Which of 9 crystals that contain copper has a minimum direct gap of 0.90 eV, within 0.05 eV? The minimum direct gap is calculated with r2SCAN+D4 in the unnamed code, one candidate at a time. Each candidate's mean nearest-neighbour distance is already known from earlier calculations, as listed below.

| candidate | mean nearest-neighbour distance (Å) |
|---|---|
| SrCu2O2 (I4_1/amd) | 1.95 |
| InCuBr4 (P2/m) | 2.66 |
| InCuI4 (P2/m) | 2.87 |
| GaInCu2O4 (P-6m2) | 1.90 |
| InCuCl4 (P2/m) | 2.51 |
| GaCuSiO4 (Cc) | 1.69 |
| AlCuS2 (P6_3/mmc) | 2.20 |
| CuInS2 (P6_3/mmc) | 2.24 |
| InCuSe2 (P6_3/mmc) | 2.36 |

In earlier results for crystals that contain copper, mean nearest-neighbour distance and minimum direct gap mostly move in opposite directions. A candidate with a larger mean nearest-neighbour distance is therefore expected to have a smaller minimum direct gap. Starting with InCuI4 gives 0.43 eV. Since the value is too low, InCuCl4 is tried next for its smaller mean nearest-neighbour distance of 2.51 Å. It gives 0.87 eV. That matches 0.90 eV within the tolerance. The search stops after two runs.